The task is to find which of 8 crystals of space group R-3m that contain phosphorus has a maximum zone-centre phonon frequency without LO shift of 293.4 cm⁻¹, within 10.0 cm⁻¹. The maximum zone-centre phonon frequency without LO shift is calculated for one candidate at a time, with PET-OMat-S in UPET.

Previous calculations provide the mean nearest-neighbour distance of all candidates. The table below lists them.

```
candidate  mean nearest-neighbour distance (Å)
In2SbP                                    2.86
Cu2PI                                     2.53
Al2Ni3P                                   2.37
AuPO2                                     2.09
Ni3Ag2P                                   2.42
Al2AsP                                    2.57
Al2PCl                                    2.62
YTaP2Cl2                                  2.59
```

For crystals of space group R-3m that contain phosphorus, earlier results link mean nearest-neighbour distance and maximum zone-centre phonon frequency without LO shift. A higher value of one mostly comes with a lower value of the other. The choice of candidates follows this.

1. A first calculation for AuPO2 yields a maximum zone-centre phonon frequency without LO shift of 499.7 cm⁻¹.
2. The target is lower than this. A larger mean nearest-neighbour distance is needed. Al2AsP, with 2.57 Å, yields 299.3 cm⁻¹.

The target of 293.4 cm⁻¹ is reached within the tolerance. This crystal is the answer, found after two runs.